# Searching among crystals of space group I-4m2 for a target mean nearest-neighbour distance

To find the crystal among 10 crystals of space group I-4m2 whose mean nearest-neighbour distance is 2.61 Å, within 0.03 Å, the candidates were calculated one by one with ABINIT at the PBE level.

Since the mean atomic mass is already available for every candidate, it is given in the following table.

| candidate | mean atomic mass (u) |
|---|---|
| GaB2P3 | 30.71 |
| YTaO4 | 55.64 |
| Al3PN2 | 23.32 |
| HfGeO4 | 52.52 |
| GeSb2Te2Se2 | 104.18 |
| AlGa2SbAs2 | 73.01 |
| YVSi2O8 | 27.00 |
| Zn2CdS3 | 56.56 |
| Zn2CdO3 | 48.53 |
| Zn2CdSe3 | 80.01 |

The choice of candidates was guided by earlier results for crystals of space group I-4m2, which show that those with a higher mean atomic mass mostly have a larger mean nearest-neighbour distance as well.

1. The first candidate is Zn2CdO3, whose mean nearest-neighbour distance comes out as 2.04 Å.
2. This is too low, so the next candidate should have a higher mean atomic mass: Zn2CdSe3, with a mean atomic mass of 80.01 u, which gives 2.52 Å.
3. The result is too low, which points to a higher mean atomic mass. The next candidate is therefore GeSb2Te2Se2, with a mean atomic mass of 104.18 u, and it gives 2.90 Å.

This brings the search to an end without a result. The computed values and the rule behind the search point to a mean atomic mass from 80.01 u to 104.18 u for the crystal we want, and the list of untried candidates contains nothing in that window. The closest we came was Zn2CdSe3, at 2.52 Å.